# Identifying a crystal with a given ionisation energy among films that contain carbon

We sought to identify which of 13 films that contain carbon has an ionisation energy of 3.8 eV, to within 0.2 eV, by calculating the ionisation energy of one candidate at a time with PBE in VASP. Prior calculations have established the mean nearest-neighbour distance of all the candidates, and we summarise them as follows.

```
candidate	crystal structure	film	mean nearest-neighbour distance (Å)
MgC2(001)	I4/mmm	11.3 Å	1.571
Mg2Sn2TeSeC2(11-20)	–	8 Å, Se at the surface	2.278
SiSnC2(11-20)	P3m1	6.7 Å	1.938
SnCO4(100)	I-4	4.8 Å	1.506
CaC2(001)	Cmcm	9.5 Å	1.737
TiSiC2(11-20)	P3m1	9.7 Å	1.889
LiC(100)	Immm	5.4 Å	1.710
CaBe2CS(11-20)	P3m1	3.4 Å	1.898
CaMgC4(010)	Cm	3.7 Å	1.605
BaMgC2O6(11-20)	R-3m	10.2 Å	1.509
HfTiSi2C4(11-20)	P3m1	6.5 Å	1.894
Si2GeC(11-20)	P3m1	7.0 Å	2.052
HfC(0001)	P6_3/mmc	4.6 Å	2.157
```

In previous work on films that contain carbon, crystals with a larger mean nearest-neighbour distance were found for the most part to have a lower ionisation energy. This observation informed the order in which candidates were examined.

We began with TiSiC2(11-20), for which the ionisation energy was calculated to be 4.2 eV. The result lies above the target. The next candidate, SiSnC2(11-20), has a larger mean nearest-neighbour distance (1.938 Å) and gave 5.1 eV. Against expectation, SiSnC2(11-20) took the value further from the target. The mean nearest-neighbour distance therefore does not determine the outcome on its own, and the search proceeded. With the result above the target, the search moved to HfC(0001), whose mean nearest-neighbour distance is larger at 2.157 Å, and obtained 3.8 eV. As the value lies within the tolerance, this is the crystal sought, found after three runs.